### Finding the biaxial strain in its plane at which GaTe (single layer) reaches a target maximum zone-centre phonon frequency without LO shift

We want a maximum zone-centre phonon frequency without LO shift of 274.52 cm⁻¹ for GaTe (single layer), within 0.50 cm⁻¹. The setting to change is the biaxial strain in its plane. All runs are PBEsol calculations in VASP. Only a fixed set of settings can be used. These are 0, +0.75, +1.5 and +3 %.

Our first calculation is at 0 %. It yields 283.94 cm⁻¹. The first run already sat at an end of the range and came out too high. So the search can only move in one direction. We try +1.5 % next. It gives 279.30 cm⁻¹.

A straight line through the last two runs reaches the target at about +3.05 %. The nearest available setting is +3 %. It gives 274.63 cm⁻¹. This meets the target. The search is over after three runs.